Strain along [001] under uniaxial stress and the mean nearest-neighbour distance of MnCrO4 (P2_1/m)

This entry tracks a search over strain along [001] under uniaxial stress for MnCrO4 (P2_1/m). The target is a mean nearest-neighbour distance of 1.9293 Å within 0.0007 Å, and each run uses MACE-MPA-0 in MACE 0.3.16. Only -1.6, -0.8, 0, +0.8 and +1.6 % are available as settings for the runs.

First run at 0 %: 1.9226 Å. Because stretching a crystal usually moves its atoms apart, a value that is too low means stepping toward +0.8 %. Result: 1.9274 Å.

The value moved toward the target without reaching it. A run further along, at +1.6 %, returns 1.9310 Å. Closing this search with no hit. Best result is 1.9310 Å from +1.6 %. The target, 1.9293 Å, falls between the results for the adjacent settings +0.8 % and +1.6 %, and a straight line between them would reach it near +1.22 %.